Candidates: 14 point defects in crystals that contain sulfur. Target maximum gap near the Fermi level 1.480 eV ± 0.050 eV. One calculation per candidate, WC, SIESTA 5.4.2. From earlier calculations, distance to the site's neighbours is already available for each candidate:

<table>
<tr><th>candidate</th><th>crystal structure</th><th>defect</th><th>mean distance to neighbours (Å)</th></tr>
<tr><td>CaBiS2F</td><td>–</td><td>12.5% Br, sheet</td><td>3.2609</td></tr>
<tr><td>Zn2CdS3</td><td>P3m1</td><td>Sb-doped, cell of 24 atoms</td><td>2.7040</td></tr>
<tr><td>Zn8SeS7</td><td>P3m1</td><td>14.3% Cl</td><td>2.6123</td></tr>
<tr><td>Zn5TeSe2S2</td><td>I-4m2</td><td>20% Al</td><td>2.3583</td></tr>
<tr><td>LiLaSO</td><td>P4/nmm</td><td>25% Hf</td><td>2.0663</td></tr>
<tr><td>ZnCu2GeSe2S2</td><td>Pmn2_1</td><td>25% I</td><td>2.7432</td></tr>
<tr><td>Hf4S7O</td><td>P1</td><td>14.3% Cl</td><td>2.6402</td></tr>
<tr><td>CaHgSO</td><td>P6_3mc</td><td>Y-doped, +1.6% biaxial strain in the (0001) plane, cell of 32 atoms</td><td>2.2058</td></tr>
<tr><td>ZnHgSeS</td><td>Cm</td><td>12.5% Au, −3% biaxial strain in the (10-10) plane</td><td>2.5598</td></tr>
<tr><td>Zn4SeS3</td><td>Pm</td><td>6.25% Ga</td><td>2.5096</td></tr>
<tr><td>VAg3Se3S</td><td>R3m</td><td>P-doped, cell of 32 atoms</td><td>2.3684</td></tr>
<tr><td>ZnCd2HgSe3S</td><td>Pm</td><td>As-doped, cell of 32 atoms</td><td>2.5189</td></tr>
<tr><td>PtS</td><td>P4_2/mmc</td><td>Bi-doped, cell of 32 atoms</td><td>2.6907</td></tr>
<tr><td>Mg3ZnS4</td><td>Pm-3m</td><td>Ag-doped, cell of 32 atoms</td><td>2.6867</td></tr>
</table>

For point defects in crystals that contain sulfur, earlier results give a trend: where the distance to the site's neighbours is larger, the maximum gap near the Fermi level is mostly smaller. The choice of candidates follows this.

LiLaSO with 25% Hf first. Result 2.441 eV. Above target, so larger distance to the site's neighbours next: Zn4SeS3 with 6.25% Ga, distance to the site's neighbours 2.5096 Å, gives 1.456 eV. This crystal fits. No further candidates checked.